# Finding the pressure that gives Pb6TeSe2S3 (P4/mmm) the lattice parameter a I want

The aim is to locate the pressure for which the lattice parameter a of Pb6TeSe2S3 (P4/mmm) comes to 4.2463 Å within 0.0020 Å, using PBEsol in Quantum ESPRESSO. The calculations can only be done at 0, 0.5, 1 and 2 GPa, not at values in between.

Starting at 0 GPa, the calculation yields 4.2960 Å.
At this point the result is too high. We know that pressure usually shortens the lattice parameters, so the search moves to 0.5 GPa, and that run gives 4.2832 Å.
From a straight line through the last two runs, the target should be met at around 1.94 GPa. The closest setting is 2 GPa, and it gives 4.2473 Å.
This is close enough to the target of 4.2463 Å, and the search ends after three runs.

All of the runs mentioned so far are collected below, in the order in which they were made.

| pressure (GPa) | a (Å) |
|---|---|
| 0 | 4.2960 |
| 0.5 | 4.2832 |
| 2 | 4.2473 |